The aim is to find, among 12 crystals that contain tin, a crystal whose volume per atom is 12.0 Å³ within 0.7 Å³. We calculate one candidate after another, using MACE-MPA-0 in MACE 0.3.16.

The mean atomic mass of each candidate is already known and is listed below.

| candidate | structure | mean atomic mass (u) |
|---|---|---|
| SiSn3Pb2 | P3m1 | 133.1 |
| Ti3SnO8 | C222 | 32.5 |
| SiGeSn2S8 | Imm2 | 49.6 |
| In2Au2SnSb | Amm2 | 144.0 |
| GeSnO4 | Pnc2 | 42.6 |
| ZnSnTeC | R3m | 80.9 |
| NiCuAgSn | F-43m | 87.2 |
| Sn2TeS | R-3m | 99.3 |
| Cu2AuSn3 | Cm | 113.4 |
| Ge4SnPb | P2_1 | 102.7 |
| Ca2TiSnO6 | I4/m | 34.3 |
| Hf2Cd3SnO9 | P3m1 | 63.8 |

Earlier results for crystals that contain tin show that those with a higher mean atomic mass mostly have a larger volume per atom, and we use this to guide the choice. We start with ZnSnTeC, which gives 21.6 Å³. That is too high, so next comes a crystal with a lower mean atomic mass: Ca2TiSnO6, whose mean atomic mass is 34.3 u. It gives 12.2 Å³. The value agrees with the target within the tolerance, and the search is complete after two runs.